Screening crystals that contain zinc by band gap

Among 12 crystals that contain zinc, we want one whose band gap is 3.358 eV, within 0.100 eV. The band gap comes from vdW-DF-cx calculations in SIESTA 5.4.2, one crystal at a time. The structures used here come from an earlier relaxation with PBEsol, which is another method. Each candidate has a known mean atomic mass. You find it in the following table.

<table>
<tr><th>candidate</th><th>structure</th><th>mean atomic mass (u)</th></tr>
<tr><td>ZnAlCu12Bi2</td><td>P-6m2</td><td>79.6</td></tr>
<tr><td>ZnCd3Se4</td><td>Cmmm</td><td>89.8</td></tr>
<tr><td>Mn2ZnO6</td><td>P-31m</td><td>30.1</td></tr>
<tr><td>Zn3Te2Se</td><td>P3m1</td><td>88.4</td></tr>
<tr><td>La2MnZnO6</td><td>R-3</td><td>49.4</td></tr>
<tr><td>Zn5TeS4</td><td>I-4m2</td><td>58.3</td></tr>
<tr><td>Mg2Zn3CdO6</td><td>Cm</td><td>37.8</td></tr>
<tr><td>ScZnAlO4</td><td>R3m</td><td>28.8</td></tr>
<tr><td>Zn2NiPt</td><td>Pmmm</td><td>96.1</td></tr>
<tr><td>MgZnSe2</td><td>P6_3mc</td><td>61.9</td></tr>
<tr><td>Zn4CdSe5</td><td>R3m</td><td>76.9</td></tr>
<tr><td>ZnCl2</td><td>Pna2_1</td><td>45.4</td></tr>
</table>

For crystals that contain zinc, earlier results show that a higher mean atomic mass mostly goes with a smaller band gap. We use this to pick the next candidate.

1. First we calculate Zn5TeS4. Its band gap is 1.270 eV.
2. Too low. We move to a lower mean atomic mass and choose ScZnAlO4, whose mean atomic mass is 28.8 u. The result is 3.404 eV.

This is the crystal we were looking for.